# A target minimum direct gap among crystals that contain aluminium

This section describes a search over 12 crystals that contain aluminium. The target is a minimum direct gap of 4.1 eV, with a tolerance of 0.1 eV, and each minimum direct gap is computed with LDA in CP2K, one candidate at a time. The crystal structures had been relaxed with PBEsol before these calculations. Each candidate's mean atomic mass is already available and is shown in the table.

| candidate | mean atomic mass (u) |
|---|---|
| VAlC2 (P6_3mc) | 25.49 |
| KAlTe2 (I4/mcm) | 80.32 |
| AlIn2P3 (Cm) | 58.26 |
| ScAl7N8 (Cm) | 21.62 |
| La2YAlO6 (P4/mmm) | 48.97 |
| AlGa5As3P3 (Cm) | 57.77 |
| Sc3AlO6 (R3) | 25.78 |
| ScAlN2 (P-4m2) | 24.99 |
| Al2Ga3Sb3As2 (Cm) | 77.83 |
| Sc2AlGaO6 (P-6m2) | 28.26 |
| Al2GaInN4 (P4/mmm) | 36.82 |
| Zn2Al3InO8 (Cm) | 32.47 |

In crystals that contain aluminium, as earlier results show, the minimum direct gap mostly decreases as the mean atomic mass becomes higher. This served as our guide in the search.

Our first candidate, Al2GaInN4, gives a minimum direct gap of 2.1 eV. Too low, so we move to a lower mean atomic mass. The candidate ScAl7N8 has 21.62 u and gives 4.1 eV. This is within the tolerance of the target value, so this crystal is the one we wanted and no further candidates need to be checked.